# Searching crystals of space group Pm for a chosen band gap

The search ran over 16 crystals of space group Pm, looking for a band gap of 3.28 eV within 0.20 eV. Candidates were calculated one after another with HSEsol in VASP 6.6.1. We did not relax the structures in these runs. That had been done beforehand with PBEsol.

For every candidate the mean atomic mass was on hand from the start, listed in the table below.

| candidate | mean atomic mass (u) |
|---|---|
| Cu4Bi3SbS8 | 79 |
| Al2GaInO6 | 33 |
| BaSrTi2O6 | 42 |
| Al2GaBN4 | 24 |
| LiNbBi2O6 | 61 |
| YAlN2 | 36 |
| Hf3Ti2CrN6 | 64 |
| Ba2Sc4ZrHfO12 | 46 |
| Sn2TeS | 99 |
| SiGe15 | 70 |
| ScAl4Ga2InO12 | 30 |
| Cd4AsPCl2 | 78 |
| Al2GaAsN4 | 32 |
| Ga6In6Sb2AsP9 | 71 |
| La3Lu4YO12 | 70 |
| Al4Ga4As5P3 | 53 |

For crystals of space group Pm, earlier results suggested that when the mean atomic mass was higher, the band gap was mostly smaller. That steered the choice. First up was Ga6In6Sb2AsP9. Its band gap was 0.83 eV. That was too low, so the next crystal had a lower mean atomic mass. It was BaSrTi2O6, with 42 u, and it gave 3.36 eV. So this crystal was the one, and the search ended.